## Searching crystals with the Heusler structure that contain palladium for a target elastic constant C12

Using PET-OMAD-S in UPET 0.3.1, we calculated the elastic constant C12 for one candidate at a time in order to find which of 9 crystals with the Heusler structure that contain palladium reaches 145.9 GPa within 2.0 GPa. For reference, the previously calculated mean nearest-neighbour distance of each candidate is given in the table.

| candidate | mean nearest-neighbour distance (Å) |
|---|---|
| LiPd2Si | 2.54 |
| YPd2Sn | 2.90 |
| HfGaPd2 | 2.75 |
| LiPd2Ge | 2.59 |
| LiPd2Pb | 2.77 |
| TiAlPd2 | 2.68 |
| LuInPd2 | 2.87 |
| ScInPd2 | 2.81 |
| LiPd2Sn | 2.71 |

The selection relied on a trend seen in earlier results for crystals with the Heusler structure that contain palladium, in which a larger mean nearest-neighbour distance usually accompanies a lower elastic constant C12.

The first candidate, LiPd2Ge, gave an elastic constant C12 of 135.1 GPa.

With the result below the target, the search moved to LiPd2Si, whose mean nearest-neighbour distance is smaller at 2.54 Å, and obtained 147.1 GPa.

As the value lies within the tolerance, this is the crystal sought, found after two runs.